The task is to find the pressure that brings the mean nearest-neighbour distance of BaHfTi2O6 (P4/mmm) to 2.081 Å within 0.002 Å. To this end, calculations were performed with MACE-MPA-0 in MACE 0.3.16. The available settings are limited to 0, 4, 8 and 16 GPa, and calculations at intermediate values are not possible.

The initial run was made at 0 GPa and produced 2.093 Å. The value obtained so far is too high. Since pressure usually brings the atoms closer together, the next run was made at 8 GPa, which gives 2.068 Å. On a straight-line estimate through the last two results, the target lies at about 3.8 GPa. The next run was therefore made at 4 GPa, the nearest possible setting, and gave 2.080 Å. The result is within the tolerance, so no further runs are required.